At what biaxial strain in the (001) plane does the Fermi velocity of LaMnZn2 (P4/mmm) reach 3.999 ×10⁵ m/s, to within 0.010 ×10⁵ m/s? We answer this with calculations using PBE in the unnamed plane-wave code. Before these calculations, all structures were relaxed using PBEsol. Calculations are possible at -2.25, -1.5, -0.75 and 0 %, but not at any setting in between.

We start at 0 %, which gives 3.752 ×10⁵ m/s. At the extreme setting the value is too low. With no setting further out to try, the search has to continue on the opposite side, and −0.75 % is the next candidate. Its result is 3.841 ×10⁵ m/s. From a straight line through the two most recent points, the target lies near −2.08 %. At −2.25 %, the nearest available setting, the result is 3.993 ×10⁵ m/s. This result is close enough to the target, so no further runs are needed.